The question is which strain along [001] under uniaxial stress gives AlCuAgPt (Pmmm) a mean nearest-neighbour distance of 2.647 Å, within 0.001 Å. It is answered by calculations with PBE, carried out in VASP 6.6.1. Calculations are available only at the following settings: 0, +1.2, +2.4 and +3.6 %.

The first run, at 0 %, gives 2.665 Å. The first run was made at a setting at one end of the range, and its value was too high, so only settings on one side remain. The next run therefore uses +2.4 %, which gives 2.647 Å. This value is acceptable, being within the tolerance, and the search concludes with two runs in all.